This part asks at which thickness of a film with (110) faces the ionisation energy of InSb (zinc blende) comes to 4.80 eV, with a tolerance of 0.01 eV. To answer this, calculations were run with PBEsol in Quantum ESPRESSO 7.5. Calculations can only be carried out at the following settings: 4.6, 6.9, 9.2 and 11.5 Å.

A first run is made at 11.5 Å, and it gives 4.53 eV. Since the first result was too low and it came from the setting at the very end of the range, the search had to move in the only direction left. This led to 6.9 Å, which gave 4.60 eV.

Since the last step was in the right direction but too small, the next run is made at 4.6 Å. The value there is 4.80 eV. Since this lies within the tolerance, no further runs are needed.